Using r2SCAN in VASP, we look for the biaxial strain in the (001) plane that brings the minimum optical phonon frequency of RuB2 (Pmmn) to 130.57 cm⁻¹, within 0.80 cm⁻¹. Calculations are available at 0, +0.8, +1.6 and +2.4 % and at no other settings.

As a starting point, we take 0 %. The result is 139.06 cm⁻¹. The first run was made at an extreme setting, and the result was above the target. This leaves settings on one side only. We therefore try +1.6 % next and obtain 132.38 cm⁻¹. A linear estimate from the last two runs puts the target near +2.03 %. The nearest setting we can use is +2.4 %. It gives 128.32 cm⁻¹. The search ends without a match. Between +1.6 % and +2.4 % the result passes 130.57 cm⁻¹, yet both values stay outside the tolerance. The best available choice is +1.6 %, which gives 132.38 cm⁻¹. A linear estimate places the target at about +1.96 %.